# Matching a target formation energy among crystals that contain niobium

Calculations with LAK in VASP were made for one candidate after another, to find among 13 crystals that contain niobium one with a formation energy of −2.427 eV/atom within 0.100 eV/atom.

For all candidates, the mean atomic mass had been known in advance:

```
candidate	mean atomic mass (u)
HfNbB4 (P6/mmm)	52.4
NbGe2 (I4/mmm)	79.4
NbCo2Ir (Heusler)	100.7
Nb3Sn (Pm-3n)	99.4
Zr2Nb2CN3 (R-3m)	52.8
KSrZrNbO6 (F-43m)	40.7
NbBi (I4_1md)	150.9
TaNbIn2O8 (P2)	52.6
Zr2NbCN2 (Imm2)	52.6
NbV2N3 (P-6)	39.5
SrLiZrNbO6 (F-43m)	37.5
NbVMo2 (F-43m)	83.9
TiNb2AlC2 (P6_3/mmc)	47.4
```

Since earlier results for crystals that contain niobium had mostly paired a higher mean atomic mass with a higher formation energy, this relation was used to pick the next candidate.

The first candidate, TiNb2AlC2, gave a formation energy of −0.713 eV/atom. Since the value was above the target, the search moved to a lower mean atomic mass with NbV2N3, at 39.5 u, which gave −1.164 eV/atom. The result exceeded the target, and SrLiZrNbO6, whose mean atomic mass was 37.5 u, was chosen for its lower mean atomic mass. It gave −3.180 eV/atom. The search ended without a match. From the results so far and the rule that guided the search, the wanted crystal was expected to have a mean atomic mass between 37.5 u and 39.5 u, but none of the untried candidates fell in that range. The closest result was that of SrLiZrNbO6, at −3.180 eV/atom.